At which strain along [010] under uniaxial stress does the density of Al2Ru (Fddd) reach 6.28 g/cm³, within 0.01 g/cm³? This is determined here through r2SCAN calculations in the unnamed code. Calculations are available only at the following settings: -1.5, -0.75, 0, +0.75 and +1.5 %.

At +1.5 %, the initial calculation yields 6.18 g/cm³. At this stage the result is too low. It is known that stretching a crystal usually lowers its density. The search therefore moves to 0 %, where the value is 6.24 g/cm³.

On a linear estimate from the last two runs, about -1.00 % is required. The run at -0.75 %, closest to this, gives 6.28 g/cm³. The value is sufficiently close to the target of 6.28 g/cm³, and the search is complete after three runs.